Finding a target maximum zone-centre phonon frequency without LO shift among crystals of space group P3m1 that contain phosphorus

I looked for a crystal with a maximum zone-centre phonon frequency without LO shift of 389.68 cm⁻¹, within 10.00 cm⁻¹, among 14 crystals of space group P3m1 that contain phosphorus, working through them one at a time with PET-OMat-S in UPET. The following table gives the volume per atom of all the candidates, as found in earlier calculations.

| candidate | volume per atom (Å³) |
|---|---|
| Ga2SbP | 25.361 |
| VMoP2 | 13.906 |
| AlGaAsP3 | 22.467 |
| AlSbPN | 19.545 |
| InB2PN2 | 11.250 |
| AlIn2P2N | 20.975 |
| InBP2 | 18.116 |
| TiAlInP3 | 22.959 |
| Al4AsP3 | 21.511 |
| Al2Ga6AsP7 | 21.224 |
| AlGeP | 21.855 |
| Al3P2N | 17.192 |
| Ga5InP6 | 21.765 |
| In2PN | 21.030 |

Among crystals of space group P3m1 that contain phosphorus, a larger volume per atom has mostly gone with a lower maximum zone-centre phonon frequency without LO shift in earlier results, which helped decide which candidate to try.

The first candidate was AlIn2P2N, with a maximum zone-centre phonon frequency without LO shift of 482.23 cm⁻¹.

Being too high, the result pointed to a crystal with a larger volume per atom. That was AlGaAsP3, at 22.467 Å³, with a result of 439.42 cm⁻¹.

The last two results, joined by a straight line, point to a volume per atom of about 24.201 Å³. Among the remaining crystals Ga2SbP is closest, with 25.361 Å³, and it gave 319.22 cm⁻¹.

A linear estimate from the last two results gives a volume per atom of roughly 23.665 Å³, so I took TiAlInP3, the nearest of those left at 22.959 Å³, and got 392.86 cm⁻¹.

That makes this crystal the one being looked for, and the search stops here.